We calculate the maximum zone-centre phonon frequency without LO shift of 13 crystals of space group P4mm one after another, with SevenNet-l3i5+D3(BJ) in SevenNet 0.13.0, until one lands within 20.00 cm⁻¹ of 833.65 cm⁻¹.

The table gives the known mean atomic mass of each candidate.

```
candidate  mean atomic mass (u)
Ba2SnPbF8                 62.71
SrTi2PbO6                 48.65
TiSnO3                    42.91
AgSbO2                    65.41
Na2TaNbO6                 41.58
SnPbO2                    89.48
PbTiO3                    60.61
ScAl2InN4                 33.72
Li2TaNbO6                 38.37
SrHfSe3                  100.60
SrTiO3                    36.70
CaSnO2                    47.70
LuScI2O2                  84.29
```

In crystals of space group P4mm, a higher mean atomic mass usually comes with a lower maximum zone-centre phonon frequency without LO shift, according to earlier results. The search relies on this.

The first candidate is SrTi2PbO6, with a maximum zone-centre phonon frequency without LO shift of 758.18 cm⁻¹.

The value is too low. Next comes Na2TaNbO6, with a lower mean atomic mass of 41.58 u, and it gives 875.33 cm⁻¹.

The linear estimate from the last two results is a mean atomic mass of about 44.10 u. The nearest remaining candidate is TiSnO3, at 42.91 u, which gives 794.98 cm⁻¹.

After three runs, no candidate remains in the expected range. Judging by the results and the rule behind the search, the wanted crystal should have a mean atomic mass between 41.58 u and 42.91 u. No untried crystal lies there. The closest result comes from TiSnO3, with 794.98 cm⁻¹.